Screening crystals that contain sodium for a target refractive index

Which of 10 crystals that contain sodium has a refractive index of 1.475, to within 0.020? To answer this, the refractive index is calculated for one candidate at a time, with PBEsol in VASP 6.6.1. The following table shows the minimum direct gap of the candidates, as found in earlier calculations.

| candidate | minimum direct gap (eV) |
|---|---|
| NaN3 (C2/m) | 4.3 |
| CsNaF2 (P4/mmm) | 4.1 |
| NaCdCO3F (P-6m2) | 2.1 |
| Cs2NaScI6 (Fm-3m) | 2.2 |
| Na2TaNbO6 (Fm-3m) | 1.9 |
| NaHgAs3O6 (R3) | 1.8 |
| Na2HgI4 (P-42m) | 1.9 |
| NaAgO (I4/mmm) | 1.4 |
| Na3SbO4 (I-43m) | 2.4 |
| Na2PtF6 (P-3m1) | 2.4 |

The choice is guided by earlier results for crystals that contain sodium, in which those with a larger minimum direct gap mostly have a lower refractive index.

The search begins with Na2HgI4, for which the calculation gives 1.885. As the result lies above the target, the next choice is Na3SbO4, with a larger minimum direct gap of 2.4 eV. It gives 1.817. Since the value exceeds the target, the next candidate should have a larger minimum direct gap. This is CsNaF2, at 4.1 eV, which yields 1.483. That matches the target, 1.475, and the search ends here.